Here the task is to find, among 9 crystals that contain sodium, a crystal with an elastic constant C11 of 47.13 GPa, within 1.00 GPa. The elastic constant C11 is calculated in GPAW 26.7.0 with PBE, candidate by candidate. From earlier calculations, the volumes per atom of the candidates are as follows.

| candidate | structure | volume per atom (Å³) |
|---|---|---|
| NaCaLaI6 | P312 | 43.574 |
| NaSnSb | P6_3mc | 32.518 |
| Na6CdCl8 | Fm-3m | 24.507 |
| Na3AsSe4 | P-42_1c | 25.772 |
| NaCuF2 | P4/mmm | 12.439 |
| NaCuBr2 | P4/mmm | 22.999 |
| NaCuCl2 | P4/mmm | 19.517 |
| NaCuI2 | P4/mmm | 28.477 |
| CsNaHI | P4mm | 38.072 |

Previous results for crystals that contain sodium show volume per atom and elastic constant C11 mostly moving in opposite directions, those with a larger volume per atom having a lower elastic constant C11. This guides the selection. The search starts with NaCuI2, which gives 40.84 GPa. This is too low, so a crystal with a smaller volume per atom comes next: Na6CdCl8, with a volume per atom of 24.507 Å³. It gives 38.48 GPa. The rule of thumb fails for Na6CdCl8, whose result lies further from the target. Other things besides the volume per atom matter, and the search continues. Since the value is too low, NaCuCl2 is chosen next for its smaller volume per atom of 19.517 Å³. It yields 54.05 GPa. A linear estimate from the last two results places the target near a volume per atom of 21.735 Å³. The closest remaining candidate is NaCuBr2, at 22.999 Å³, which yields 47.60 GPa. It is thus the crystal that was looked for.